Biaxial strain in the (110) plane needed for a target mean nearest-neighbour distance of KMgF3 (cubic perovskite)

Which biaxial strain in the (110) plane brings the mean nearest-neighbour distance of KMgF3 (cubic perovskite) to 2.159 Å, within 0.001 Å? Calculations with SevenNet-l3i5+D3(BJ), done in SevenNet, settle this. The available settings are -1, -0.5, 0, +0.5 and +1 %. No other setting can be run.

At 0 %, the first run gives 2.174 Å. Result so far: too high. From physics, stretching a crystal usually moves its atoms apart. The search therefore continues with −1 %, which gives 2.158 Å. This is within the tolerance. The search ends. An interpolation between runs gives about −0.938 % for exactly 2.159 Å.